For GeC (Cm), we need the strain along [010] under uniaxial stress at which its density comes to 5.544 g/cm³ within 0.008 g/cm³. We find it with GFN1-xTB runs in tblite 0.8.0. Any run has to use one of -1.2, 0, +1.2 and +2.4 %.

At 0 %, the first result is 5.528 g/cm³.

So far the result is too low. Given that stretching a crystal usually lowers its density, -1.2 % is the natural next step, and it gives 5.568 g/cm³. Neither -1.2 % nor 0 %, which are neighbours among the available settings, gives a result within the tolerance, although 5.544 g/cm³ lies between the two. Of these, 0 % is closer, with 5.528 g/cm³. A linear estimate places the target near -0.5 %.